Using WC in GPAW, we go through 13 films with (010) faces one at a time, looking for an ionisation energy of 6.272 eV within 0.100 eV. Before these calculations, the crystal structures were relaxed with a different method, PBE.

From earlier calculations we already know the band gap of each candidate:

```
candidate        crystal structure    film  band gap (eV)
Ga5AsP4(010)                    Cm   7.9 Å            1.2
MgZn2CdTe4(010)                 Cm   9.0 Å            1.8
GeO2(010)                     Pbcn  10.8 Å            1.1
BiSbTe2Se(010)                  Cm   8.5 Å            0.9
Ge2Sb2Te5(010)                  Cm  12.2 Å            0.5
TaNO(010)                   P2_1/c   7.6 Å            0.8
Pb2O3(010)                  P2_1/c  11.5 Å            0.9
Ta2O5(010)                    Cmmm  13.1 Å            0.9
GeSnN2(010)                   Ima2  11.7 Å            0.6
Ga3InAs4(010)                   Cm  10.4 Å            0.9
HfTiO4(010)                 P2_1/c   9.5 Å            2.8
Al3AsP2(010)                  Imm2  11.8 Å            1.0
Si2GeN4(010)                P2_1/m   7.5 Å            0.9
```

For films with (010) faces, earlier results suggest a simple rule: a larger band gap mostly means a higher ionisation energy. We follow it here.

The first candidate is HfTiO4(010), and its ionisation energy comes out as 7.624 eV. Above the target, so we choose Ga5AsP4(010), whose band gap of 1.2 eV is smaller, and obtain 5.318 eV. Going by a straight line through the last two points, a band gap of about 1.9 eV should hit the target. The nearest candidate left is MgZn2CdTe4(010) (1.8 eV), giving 5.436 eV. Let's close this search. Our rule and the runs so far tell us the right crystal should sit between 1.8 eV and 2.8 eV in band gap. There is no remaining candidate in that interval. Of everything we computed, MgZn2CdTe4(010) came closest, with 5.436 eV.